Selecting from point defects in crystals that contain aluminium by maximum gap near the Fermi level

The goal is a maximum gap near the Fermi level of 3.4 eV, within 0.1 eV. We test 10 point defects in crystals that contain aluminium one by one, using PBEsol in VASP 6.6.1. For each candidate, the distance to the site's neighbours is known from earlier calculations. The values are as follows.

```
candidate    crystal structure                      defect  mean distance to neighbours (Å)
LaAlO3                    R-3c  Si-doped, cell of 40 atoms                            1.804
Al3GaO6                     R3  Hg-doped, cell of 40 atoms                            2.228
GaAlP2                    P3m1  Hg-doped, cell of 36 atoms                            2.492
Al3GaBiSb3                Pmm2  Si-doped, cell of 32 atoms                            2.655
AlN                  rock salt                     6.25% C                            2.028
Al3Ga2As3P2                 Cm                    16.7% Si                            2.367
ScAlBi2O6                  R-3  Pb-doped, cell of 40 atoms                            2.467
Al2CS                      R3m   P-doped, cell of 28 atoms                            2.334
Al2BAsP2                 I-4m2  Si-doped, cell of 30 atoms                            2.363
Al3B5N8                     Cm  Ge-doped, cell of 32 atoms                            1.884
```

In earlier results for point defects in crystals that contain aluminium, a smaller maximum gap near the Fermi level mostly comes with a larger distance to the site's neighbours. Candidates are chosen with this in mind.

A first calculation, for Si-doped Al3GaBiSb3, gives 0.3 eV. Since the value is too low, we try AlN with 6.25% C. Its distance to the site's neighbours of 2.028 Å is smaller. The result is 4.1 eV. A straight line gives about 2.143 Å for the distance to the site's neighbours. Among the remaining crystals, Hg-doped Al3GaO6 (2.228 Å) is nearest. The result is 3.4 eV. The result is close enough to 3.4 eV, so this is the crystal looked for.